# A search over shear strain between [001] and [110] for a chosen mean nearest-neighbour distance of Bi2SeO2 (I4/mmm)

This search concerned the shear strain between [001] and [110] needed for Bi2SeO2 (I4/mmm) to reach a mean nearest-neighbour distance of 2.530 Å, within 0.002 Å. The mean nearest-neighbour distance was calculated with PBEsol, using SIESTA. The calculations were restricted to the settings 0, +1.5, +3 and +4.5 %, and no other values were accessible.

Starting at +4.5 %, the first result was 2.494 Å. At the outermost setting the value was too low. This left the settings on one side only, and of these +1.5 % was taken next. It gave 2.517 Å. A straight line through the last two runs reached the target at about -0.2 %. The nearest available setting was 0 %, which gave 2.529 Å. Since this fell within the tolerance, the search stopped after three runs.